The net spin moment per atom of MnFeNi2 (Pmmm) as a function of biaxial strain in the (001) plane

Target: a net spin moment per atom of 1.337 μB for MnFeNi2 (Pmmm), within 0.006 μB. Setting: biaxial strain in the (001) plane. Method: PBEsol in VASP. Calculations are available only at 0, +0.8, +1.6 and +2.4 %.

The first run, at 0 %, gives 1.214 μB.
The search began at an end of the available settings. That result falls short of the target. The next candidate is +0.8 %, on the only side left. It yields 1.239 μB.
The value moved the right way but not far enough. Going on to +1.6 % gives 1.290 μB.
A straight line through the last two points meets the target near +2.34 %. We take +2.4 %, the nearest setting, which gives 1.335 μB.
The tolerance is met, and the search ends here.

The table below lists all runs in the order in which they were made.

```
strain (%)  net moment per atom (μB)
0                              1.214
0.8                            1.239
1.6                            1.290
2.4                            1.335
```